## Selecting one of the crystals of space group P-4m2 by its maximum zone-centre phonon frequency without LO shift

I looked for a crystal among 9 crystals of space group P-4m2 with a maximum zone-centre phonon frequency without LO shift of 369.14 cm⁻¹, within 10.00 cm⁻¹, calculating the maximum zone-centre phonon frequency without LO shift for one candidate at a time with PBE in VASP. For reference, the candidates and their bulk modulus, known from earlier calculations, are:

| candidate | bulk modulus (GPa) |
|---|---|
| CdZnS2 | 61.29 |
| GaInP2 | 66.60 |
| Si2GeC | 112.99 |
| Al2SbP | 62.87 |
| Rb3K3Cu2O2 | 15.45 |
| Si3C | 122.48 |
| YInN2 | 112.68 |
| HfSiC2 | 167.02 |
| AlGaBi2 | 37.46 |

For crystals of space group P-4m2, earlier calculations show that the maximum zone-centre phonon frequency without LO shift mostly rises with the bulk modulus: a higher bulk modulus usually comes with a higher maximum zone-centre phonon frequency without LO shift. This guided my choice.

The maximum zone-centre phonon frequency without LO shift of Rb3K3Cu2O2, the first candidate, is 267.11 cm⁻¹. Because this is too low, I picked AlGaBi2 next, with a higher bulk modulus (37.46 GPa). The calculation yields 274.85 cm⁻¹. To raise the result, I turned to Al2SbP, which has a higher bulk modulus of 62.87 GPa. Its result is 371.20 cm⁻¹. The search therefore ends here, with this crystal as the one sought.